The goal is the pressure at which WSi2 (I4/mmm) has a lattice parameter a of 3.108 Å, to within 0.004 Å. Runs use PET-MAD-S 1.6 in UPET. Settings available for runs: 0, 5, 10, 15 and 20 GPa. Intermediate values are not covered.

We start at 15 GPa and obtain 3.125 Å. Pressure usually shortens the lattice parameters. With the value so far too high, the search continues at 20 GPa, which yields 3.107 Å. This meets the target of 3.108 Å within tolerance, and the search ends after two runs in total.